Searching among crystals that contain aluminium for a crystal with a given effective electron mass

I search 13 crystals that contain aluminium for an effective electron mass of 0.465 mₑ, allowing 0.020 mₑ. One candidate at a time, I compute the effective electron mass with r2SCAN in the unnamed code. I did not relax the structures again, as this had been done beforehand with PBE. For each candidate I already know the band gap from earlier calculations:

```
candidate          band gap (eV)
AlGa3In4O12 (R3)             2.4
Y2AlGa2InN6 (P1)             2.5
YAlIn2N4 (I4/mmm)            0.5
Zn2Al3InO8 (Cm)              2.6
ScAl2InN4 (Pm)               2.5
AlGa2In3N6 (Cm)              0.9
AlInAsP (R3m)                1.5
AlGa2InO6 (Cm)               2.8
LuYAl2O6 (P4/mmm)            3.5
LaYAl2O6 (P4/mmm)            3.6
Al2Ga3InN6 (Cm)              2.1
Al2SiGeO7 (Cm)               4.2
La2YAlO6 (P4/mmm)            2.3
```

Earlier results for crystals that contain aluminium show that those with a larger band gap mostly have a larger effective electron mass. I use this to choose the next candidate.

My first choice is AlGa2InO6, which gives 0.272 mₑ. To bring the value up I need a larger band gap, so I calculate LaYAl2O6 (3.6 eV) and find 0.529 mₑ. A linear estimate from the last two results gives a band gap of about 3.4 eV. The closest remaining candidate is LuYAl2O6 (3.5 eV), which yields 0.478 mₑ. This is the crystal I was looking for, found after three runs.